There are 10 crystals of three elements to choose from. We look for one with a minimum direct gap of 0.89 eV, within 0.10 eV. The minimum direct gap is calculated with r2SCAN+rVV10 in VASP 6.6.1, one candidate at a time. The structures used here come from an earlier relaxation with PBEsol. The table below lists the candidates with their known mean atomic mass.

| candidate | structure | mean atomic mass (u) |
|---|---|---|
| GaInN2 | P3m1 | 53.1 |
| K2BaS2 | P-3m1 | 55.9 |
| LaTeF | P4/nmm | 95.2 |
| Si5GeC6 | P3m1 | 23.8 |
| CdZnS2 | R3m | 60.5 |
| ScAlO3 | C2/m | 24.0 |
| RbGaH4 | I-4m2 | 26.5 |
| Ba2SO | R-3m | 80.7 |
| InCuO2 | P6_3/mmc | 52.6 |
| AlIn3Sb4 | I-42m | 107.3 |

Earlier data on crystals of three elements help here. In these, the minimum direct gap is mostly smaller where the mean atomic mass is higher. This tells us which candidate to try.

Si5GeC6 is calculated first. Its minimum direct gap is 3.48 eV. This is too high. So we pick a crystal with a higher mean atomic mass: CdZnS2, with 60.5 u. It gives 1.83 eV. By a straight line through the last two results, we need a mean atomic mass of about 81.4 u. Ba2SO has 80.7 u, the nearest value left. Its result is 2.40 eV. Against the rule of thumb, Ba2SO moved the result away from the target. So the mean atomic mass does not explain everything. The search continues. We are above the target. Next is AlIn3Sb4, with a higher mean atomic mass of 107.3 u. Its result is 0.58 eV. Draw a straight line through the last two points. It meets the target at a mean atomic mass of about 102.8 u. We take LaTeF, with 95.2 u, which gives 0.84 eV. The tolerance is met. We have found the crystal we were looking for.